Using PBE in VASP, we calculate the volume per atom of 11 crystals of space group P3m1, one at a time, until we find one at 15.287 Å³ within 0.700 Å³. For every candidate, the mean atomic mass is known in advance and listed below.

| candidate | mean atomic mass (u) |
|---|---|
| Co10NiCu | 59.30 |
| AlGa2In3Sb6 | 103.45 |
| Mg6Te2SeS3 | 48.02 |
| Cd6Se5S | 91.78 |
| BaSrMnSnO6 | 49.46 |
| NbSi7C8 | 24.10 |
| Zn3Cd2CuO6 | 48.38 |
| AlGa5As2P4 | 54.11 |
| HfTi3Al2C2 | 50.01 |
| Si3Ge4Sn2C | 62.42 |
| GaSbAsN | 70.10 |

When choosing among crystals of space group P3m1, it helps that a higher mean atomic mass has mostly gone with a larger volume per atom in earlier results for such crystals. We let this guide the search.

Our first calculation is for NbSi7C8, with a result of 10.958 Å³. That is too low, so next we take a crystal with a higher mean atomic mass: Zn3Cd2CuO6, whose mean atomic mass is 48.38 u. It gives 13.735 Å³. A linear estimate from the last two results suggests a mean atomic mass of roughly 61.95 u. Si3Ge4Sn2C, with 62.42 u, is the nearest candidate left, and its result is 22.382 Å³. Joining the last two results with a straight line points to a mean atomic mass of about 50.90 u. Among the remaining crystals, HfTi3Al2C2 is closest with 50.01 u. It yields 14.710 Å³. This is the crystal that meets the target, found after four runs.